# Finding a suitable longitudinal speed of sound among crystals of space group P4/mmm

We have 11 crystals of space group P4/mmm and want one whose longitudinal speed of sound is 4.58 km/s, give or take 0.08 km/s. The longitudinal speed of sound is calculated with UPET at the PET-OMat-S level, one crystal at a time. From earlier calculations we already know the mean nearest-neighbour distance of each candidate:

| candidate | mean nearest-neighbour distance (Å) |
|---|---|
| MnCoPt6 | 2.7486 |
| BaCaMn2O6 | 2.1074 |
| SrMnNO2 | 2.1086 |
| MgHf2IN3 | 2.2928 |
| TaCrN2 | 2.1288 |
| Zr2NiAg | 2.8333 |
| Ti3Ni2Mo | 2.6314 |
| Sr2VSbO6 | 2.1560 |
| HfTaSi2 | 2.6156 |
| NiAg2Ru | 2.6868 |
| Cu7Ir | 2.5607 |

In earlier results for crystals of space group P4/mmm, the mean nearest-neighbour distance and the longitudinal speed of sound mostly move in opposite directions, with a larger mean nearest-neighbour distance going with a lower longitudinal speed of sound. This tells us which candidate to pick.

1. First, TaCrN2: the calculation gives 6.09 km/s.
2. That is too high, so we pick a crystal with a larger mean nearest-neighbour distance: Cu7Ir, whose mean nearest-neighbour distance is 2.5607 Å. It gives 4.61 km/s.

That is close enough to the target of 4.58 km/s, so the search ends with this crystal.